## Finding the biaxial strain in the (110) plane that gives KLi2BN2 (I4/mmm) a chosen minimum direct gap

Below, the biaxial strain in the (110) plane is varied for KLi2BN2 (I4/mmm) until its minimum direct gap lies within 0.009 eV of 3.870 eV. The calculations were done in Quantum ESPRESSO 7.5 with LDA. Keep in mind that runs exist for 0, +0.5, +1 and +1.5 % only.

We start at 0 %, which gives 3.933 eV.
With the first run at the edge of the range and its value too high, there is just one direction left. We continue with +1 % and obtain 3.843 eV.
A straight line through the two latest points meets the target at roughly +0.70 %, so the next run is at the nearest available setting, +0.5 %. It yields 3.888 eV.
Neither +0.5 % nor +1 %, which are adjacent settings, gives a result within the tolerance, although 3.870 eV falls between their results. Of the two, +0.5 % is closer, with 3.888 eV. A linear estimate places the crossing at about +0.70 %.